At which pressure does the band gap of Ca2ZrTiO6 (P4/mmm) come to 3.47 eV, within 0.01 eV? I used mBJ calculations in VASP to find out. All calculations start from structures that I relaxed earlier with r2SCAN. Only the settings 0, 2, 4 and 8 GPa are open to calculation here.

The first run, at 8 GPa, gives 3.52 eV.

At the extreme setting used first, the result was too high. I therefore turned to the remaining side and ran 4 GPa, which gives 3.46 eV.

I accepted this value, since it lies within the tolerance, and made no further runs.